I looked for one of 11 films that contain gallium with an electron affinity of 3.73 eV within 0.02 eV, calculating the candidates one by one with PBE+D3(BJ) in Quantum ESPRESSO. I should mention that the crystal structures were relaxed beforehand with PBEsol, not with the method used here.

From earlier calculations, the band gap of each candidate is as follows:

```json
[
  {"candidate": "Li2Ga2S3O(11-20)", "crystal structure": "–", "film": "8 Å, O at the surface", "band gap (eV)": 2.288},
  {"candidate": "GaInP2(11-20)", "crystal structure": "P3m1", "film": "8.0 Å", "band gap (eV)": 1.684},
  {"candidate": "Li2Ga2SeS3(11-20)", "crystal structure": "–", "film": "8 Å, Se at the surface", "band gap (eV)": 2.000},
  {"candidate": "Ga2PN(11-20)", "crystal structure": "P3m1", "film": "7.0 Å", "band gap (eV)": 1.130},
  {"candidate": "Al2GaAs2P(11-20)", "crystal structure": "P3m1", "film": "4.0 Å", "band gap (eV)": 1.870},
  {"candidate": "GaInSbN(11-20)", "crystal structure": "P3m1", "film": "7.7 Å", "band gap (eV)": 0.199},
  {"candidate": "AlGaSbAs(11-20)", "crystal structure": "R3m", "film": "8.3 Å", "band gap (eV)": 0.801},
  {"candidate": "GaN(110)", "crystal structure": "zinc blende", "film": "11.1 Å", "band gap (eV)": 1.601},
  {"candidate": "GaAlSb2(11-20)", "crystal structure": "P3m1", "film": "8.7 Å", "band gap (eV)": 0.954},
  {"candidate": "Li2Ga2TeS3(11-20)", "crystal structure": "–", "film": "8 Å, Te at the surface", "band gap (eV)": 1.726},
  {"candidate": "LiGaS2(11-20)", "crystal structure": "–", "film": "8 Å, S at the surface", "band gap (eV)": 2.155}
]
```

I chose candidates with one trend in mind: in earlier results for films that contain gallium, those with a larger band gap tend to have a smaller electron affinity. For Li2Ga2S3O(11-20), the first candidate, the electron affinity came out as 3.48 eV. The value falls short, which calls for a smaller band gap. GaInP2(11-20), with 1.684 eV, gave 3.73 eV. This crystal fits the target, so no further candidates needed checking.